## A search among crystals with the zinc-blende structure for a specified elastic constant C11

This brief records a search among 13 crystals with the zinc-blende structure for an elastic constant C11 of 193 GPa (tolerance 9 GPa). Each candidate is calculated in turn with CP2K at the rev-vdW-DF2 level. Previous calculations give the following mean nearest-neighbour distances for the candidates.

```
candidate  mean nearest-neighbour distance (Å)
GaN                                      1.972
AgCl                                     2.598
SiSn                                     2.634
GaAs                                     2.492
InAs                                     2.680
CuCl                                     2.335
BP                                       1.963
CdTe                                     2.865
AlSb                                     2.697
TaGe                                     2.530
SnC                                      2.214
GeSn                                     2.701
LiCl                                     2.374
```

In earlier results for crystals with the zinc-blende structure, the mean nearest-neighbour distance and the elastic constant C11 mostly move in opposite directions, so that a larger mean nearest-neighbour distance tends to accompany a lower elastic constant C11. This informs the choice of candidate. CdTe is calculated first. Its elastic constant C11 is 47 GPa. The result is too low, so a crystal with a smaller mean nearest-neighbour distance is taken next: LiCl, with a mean nearest-neighbour distance of 2.374 Å. It gives 30 GPa. Against expectation, LiCl gives a value further from the target. Mean nearest-neighbour distance evidently does not decide the outcome alone, and the search proceeds. Since the value falls short of the target, the next candidate has a smaller mean nearest-neighbour distance. This is BP (1.963 Å), which yields 340 GPa. Drawing a straight line through the last two points gives a mean nearest-neighbour distance of approximately 2.158 Å. Among the candidates not yet calculated, SnC (2.214 Å) is nearest, and it gives 188 GPa. Since the value is sufficiently close to the target of 193 GPa, this is the crystal that was being looked for. The search required four runs.